Task: set the share of Ga replaced by In so that the volume per atom of GaAlSb2 (P-4m2) is 32.902 Å³, within 0.200 Å³. Method: PBE. Program: CP2K 2026.2. Runs are possible only at 0, 33.3, 66.7 and 100 %.

The search starts at 0 %. The result is 30.395 Å³. Run 1 was at an end of the available range. The value was too low. The search continues on the one remaining side. Setting 66.7 % gives 32.384 Å³. Right direction, too short a step. Next run further on, at 100 %: 33.434 Å³. Settings 66.7 % and 100 % are neighbours. Their results bracket 32.902 Å³, but neither lies within the tolerance. No setting in between is available. Best result: 66.7 %, with 32.384 Å³. Estimate from a straight line: about 83 %.